Search for a target defect formation energy among palladium vacancies in crystals that contain platinum

Calculations with PET-MAD-S 1.6 in UPET, made for one candidate at a time, are used to identify which of 9 palladium vacancies in crystals that contain platinum has a defect formation energy of 1.0 eV, within 0.1 eV.

Each candidate's outward shift of the neighbours, from earlier calculations, appears in the table below.

| candidate | crystal structure | defect | mean outward shift of neighbours (Å) |
|---|---|---|---|
| PdPtGe2 | Pmn2_1 | Pd vacancy, cell of 31 atoms | −0.079 |
| Pd4Pt | R-3m | Pd vacancy (next to 12 Pd), cell of 34 atoms | −0.044 |
| PdPt | P4/mmm | Pd vacancy, −0.5% biaxial strain in the (001) plane, cell of 31 atoms | −0.056 |
| PdPt2IrSi4 | Pm | Pd vacancy, +2% biaxial strain in the (001) plane, cell of 31 atoms | −0.047 |
| Pd2Pt | P-3m1 | Pd vacancy (next to 6 Pd and 6 Pt), cell of 23 atoms | −0.029 |
| PdPt3Si4 | Pm | Pd vacancy, cell of 31 atoms | −0.095 |
| PdPtTe4 | P2_1/c | Pd vacancy, cell of 23 atoms | −0.021 |
| PdPt3Si2 | Amm2 | Pd vacancy (site 1 of 2), cell of 35 atoms | −0.012 |
| NiPd2PtSi4 | Pm | Pd vacancy (next to 2 Pd, 2 Pt and 6 Si), cell of 31 atoms | −0.076 |

Previous results show a trend within palladium vacancies in crystals that contain platinum: a larger outward shift of the neighbours mostly goes with a lower defect formation energy. The search uses this to choose.

1. As a starting point, the Pd vacancy in PdPt3Si4 is calculated, giving a defect formation energy of 1.8 eV.
2. A larger outward shift of the neighbours is needed after this high result, and the Pd vacancy in PdPt, at −0.056 Å, is calculated next, giving 1.0 eV.

The result matches the target of 1.0 eV within the tolerance, so this is the crystal that was looked for.